The runs below search 14 films with (110) faces for one with an ionisation energy of 6.453 eV, within 0.090 eV. Candidates are taken in turn, and each is calculated with PBE in GPAW. The following table lists the candidates together with their band gap, which earlier calculations had already provided.

| candidate | crystal structure | film | band gap (eV) |
|---|---|---|---|
| CsRbSnBr6(110) | F-43m | 3.9 Å | 1.971 |
| FeSbO4(110) | I4_1md | 9.4 Å | 0.155 |
| Pb3SeS2(110) | I4/mmm | 12.2 Å | 1.110 |
| MgSiAs2(110) | I-42d | 10.5 Å | 0.934 |
| CdSe(110) | zinc blende | 4.4 Å | 1.863 |
| YScN2(110) | P4/mmm | 7.1 Å | 0.197 |
| SiSn(110) | zinc blende | 8.6 Å, H-capped | 1.156 |
| TaAlO4(110) | I4_1md | 4.6 Å | 3.823 |
| SiSnC2(110) | I-42d | 6.7 Å | 0.519 |
| HfPtSe2S2(110) | Imm2 | 5.3 Å | 0.265 |
| Ge(110) | Ia-3 | 7.5 Å, H-capped | 0.517 |
| AgInTe2(110) | I-42d | 4.6 Å | 1.519 |
| NaBr(110) | rock salt | 4.3 Å | 3.930 |
| Li3As(110) | Fm-3m | 6.5 Å | 0.712 |

The choice of candidates followed a trend seen in earlier results for films with (110) faces, where a larger band gap mostly comes with a higher ionisation energy.

The search starts with AgInTe2(110), whose ionisation energy comes out at 5.414 eV.

The value falls short, so CsRbSnBr6(110) is calculated next, as its band gap of 1.971 eV is larger. This gives 6.502 eV.

This crystal is therefore the one the search was looking for, found after two runs.